Tuning the lattice parameter a of Si3N4 (P31c) by pressure

Which pressure gives Si3N4 (P31c) a lattice parameter a of 7.773 Å within 0.003 Å? Calculations with PBE in VASP answer this. Runs are restricted to 0, 1.5, 3 and 6 GPa, with no intermediate settings possible.

Starting from 0 GPa gives 7.809 Å.

Because pressure usually shortens the lattice parameters, a value that is too high points to 1.5 GPa as the next setting. That run gives 7.791 Å.

A linear estimate from the last two points gives about 3.0 GPa. The closest setting available, 3 GPa, gives 7.774 Å.

This is within the tolerance, so the search ends after three runs.